### Which of the crystals of space group Cmc2_1 has the wanted mean nearest-neighbour distance

Which of these 12 crystals of space group Cmc2_1 reaches a mean nearest-neighbour distance of 2.9442 Å, to within 0.0200 Å? Candidates were calculated one by one, HSE06 in the unnamed code. Mean atomic mass is available for all candidates beforehand:

| candidate | mean atomic mass (u) |
|---|---|
| MgZrTiO5 | 30.42 |
| Ge2N2O | 37.85 |
| ScTaO4 | 48.32 |
| TaZn2N3 | 58.96 |
| Zn2GaNO2 | 41.08 |
| LaTaO4 | 63.98 |
| Ba2MgAs2 | 89.76 |
| Ag2SnSeS2 | 79.59 |
| BaMgF4 | 39.60 |
| Ga3AsN2 | 52.02 |
| Ge2Sb2O | 80.96 |
| Mg2SbN3 | 35.40 |

In crystals of space group Cmc2_1, the mean atomic mass and mean nearest-neighbour distance have mostly moved together in earlier results: a higher mean atomic mass, a larger mean nearest-neighbour distance. That is used to pick the next candidate.

MgZrTiO5 first: 1.9390 Å. Below target, so the next candidate has a higher mean atomic mass: Ba2MgAs2 at 89.76 u. It gives 2.9331 Å. This crystal meets the target within the tolerance. Total: two runs.